Tuning ZrHfO4 (I4_1/a) to a target maximum zone-centre phonon frequency without LO shift by way of the biaxial strain in the (001) plane

Goal: find the biaxial strain in the (001) plane at which the maximum zone-centre phonon frequency without LO shift of ZrHfO4 (I4_1/a) reaches 666.68 cm⁻¹, within 5.00 cm⁻¹. Calculations with PBEsol in VASP answer this. We can run at 0, +1.5, +3 and +4.5 %, nothing in between.

The first run, at 0 %, gives 699.47 cm⁻¹. Since the first run was at the end of the range and already came out too high, the search can move in one direction only. +3 % gives 651.95 cm⁻¹. A linear estimate from the last two runs points to about +2.1 %. The closest available setting, +1.5 %, gives 674.80 cm⁻¹. The target of 666.68 cm⁻¹ is bracketed by +1.5 % and +3 %, adjacent settings whose results both fall outside the tolerance. The nearer one is +1.5 % (674.80 cm⁻¹). By straight-line interpolation the target would be reached at about +2.0 %.